Calculations with PBEsol in VASP were used to determine at which pressure the linear thermal expansion coefficient at 300 K of RuSe2 (Pa-3) comes to 5.7 ×10⁻⁶/K, within 0.1 ×10⁻⁶/K. Runs are available at 0, 1.5, 3, 4.5 and 6 GPa and at no other settings, which means the setting in question can only be one of these.

The search begins at 0 GPa, where the result is 6.9 ×10⁻⁶/K. With the first run placed at an extreme setting and its result too high, the remaining choices all lay on one side of it. The search therefore continued with 1.5 GPa, and the result there was 6.6 ×10⁻⁶/K. Drawing a straight line through the two most recent points puts the target at roughly 6.0 GPa, and the run at 6 GPa, the nearest available setting, yields 5.7 ×10⁻⁶/K. The result is within the tolerance of the target, which concludes the search.